Runs with PBE in GPAW are used to pin down the thickness of a film with (010) faces at which the density of states near the Fermi level of MoSi2C3 (Imm2) equals 0.391 states/eV per atom, to within 0.005 states/eV per atom. For reference, the available settings are 4.8, 9.7, 14.5 and 19.3 Å, and no others.

The first run, at 14.5 Å, gives 0.380 states/eV per atom. The value is below the target. With only one point the direction is unknown, so we try 4.8 Å, which gives 0.154 states/eV per atom. That step made things worse, and the next run goes the other way, to 19.3 Å. Result: 0.393 states/eV per atom. Inside the tolerance, so no further runs are needed. Three runs in all.